We want to find the biaxial strain in the (11-20) plane that brings the strain normal to the plane of Mn2NiSeS2 (P3m1) to -0.767 %, give or take 0.100 %, using PET-OMat-S in UPET. Runs can be done at -2, -1, +1 and +2 %, but not at any setting in between or beyond.

Our starting point is +2 %, which gives -0.978 %. The current result is too low. Given that a crystal that is stretched in a plane usually gets thinner across it, the setting +1 % is the sensible next step, and it yields -0.485 %. Between +1 % and +2 %, two neighbouring settings, the result crosses the target of -0.767 %, yet neither result is close enough to count. The best we can offer is +2 %, which gives -0.978 %. Linear interpolation places the target near +1.6 %.